### Finding the biaxial strain in the (110) plane that gives MgZn2CdSe4 (P-42m) the wanted minimum direct gap

Problem: at which biaxial strain in the (110) plane does the minimum direct gap of MgZn2CdSe4 (P-42m) reach 1.033 eV, to within 0.010 eV? We answer this with PBEsol calculations in GPAW 26.7.0. The structures used here were not relaxed with the same method: they had been relaxed with PBE beforehand. Keep in mind that calculations are available only at 0, +0.8, +1.6 and +2.4 %, so the answer has to be one of these settings.

The calculation at 0 % comes out at 1.117 eV. Result of the first run, at an extreme setting: too high. Settings on one side are therefore excluded, and +0.8 % is run next. It gives 1.038 eV. At +0.8 % we obtain 1.038 eV, which is close enough to 1.033 eV. The search took two runs.